For CdSe (wurtzite), the biaxial strain in the (0001) plane is sought at which the density amounts to 5.64 g/cm³, with a tolerance of 0.01 g/cm³. Calculations with vdW-DF-C09 in SIESTA serve to find it. The settings open to calculation are restricted to -0.75, 0, +0.75 and +1.5 %.

A value of 5.68 g/cm³ results from the first run, at 0 %. Because the current result is too high and stretching a crystal usually lowers its density, the search proceeds to +0.75 %. The value found there is 5.64 g/cm³. This value lies within the tolerance of the target, so the search is concluded after two runs.